The search covers 13 crystals that contain copper. Volume per atom is calculated successively with PBE+D3(BJ) in VASP 6.6.1 until a value within 0.90 Å³ of 34.54 Å³ is found.

Mean atomic mass of the candidates, known in advance:

| candidate | mean atomic mass (u) |
|---|---|
| Cu2BiSbO4 (P2_1/m) | 65 |
| Cu4Te3Se (P4mm) | 89 |
| CuB2I8 (P-3m1) | 100 |
| GaCuO2 (P6_3/mmc) | 41 |
| CuAu3Sb4 (P2/m) | 143 |
| GaCuI4 (P2/m) | 107 |
| CuH4C5SN3 (P2_1) | 14 |
| ScCuI3Br (Cm) | 95 |
| GaCuSe2 (I-42d) | 73 |
| CuHgI4 (P-4m2) | 129 |
| CuSO3 (P2_1/m) | 29 |
| CuSbPI (P3m1) | 86 |
| Cu2BiSbTe4 (P2_1/m) | 121 |

The choice of the next candidate follows a trend seen in earlier results for crystals that contain copper: a higher mean atomic mass mostly comes with a larger volume per atom.

Candidate 1: GaCuI4, result 30.28 Å³.

The result falls short of the target. The next choice, CuHgI4, has a higher mean atomic mass of 129 u and gives 35.40 Å³.

This crystal is the one that was looked for.